We have been working through 13 crystals that contain vanadium to find one with a maximum lasting d-shell moment of 1.8 μB, within 0.1 μB, by calculating the maximum lasting d-shell moment of each candidate in turn with PBEsol+DMFT in w2dynamics. The geometries entering these calculations come from an earlier relaxation with r2SCAN+D3(BJ). The DMFT results are for the paramagnetic state at 600 K. Previous calculations provide the maximum instantaneous d-shell moment for all candidates, which are summarised in the table that follows.

```
candidate          max. instantaneous moment of a d shell (μB)
Hf2VTe2S4 (C2/m)                                           2.3
V3SnSe8 (P-3m1)                                            2.0
VSe2 (P6_3/mmc)                                            1.9
VSnSe4 (P2/m)                                              2.0
HfTiVTe2S4 (Cm)                                            2.5
VWS4 (Cm)                                                  1.8
VPt2Te3Se3 (P3m1)                                          2.6
VS6N2 (R3)                                                 1.8
VSe2 (R3m)                                                 1.9
VSe2 (CdI2 type)                                           1.9
Zr2TiVS8 (P-3m1)                                           1.9
VPtTe4 (P2/m)                                              2.5
V2O5 (P2_1/m)                                              1.5
```

Earlier results for crystals that contain vanadium show that those with a larger maximum instantaneous d-shell moment mostly also have a larger maximum lasting d-shell moment, and this was used to guide the choice of candidates. The first candidate was VSnSe4, whose maximum lasting d-shell moment came out as 1.0 μB. That was lower than wanted, so the search continued with Hf2VTe2S4, which has a larger maximum instantaneous d-shell moment at 2.3 μB. Its result was 1.8 μB. The calculation for Hf2VTe2S4 gave 1.8 μB, which satisfies the target of 1.8 μB. In total the search took two runs.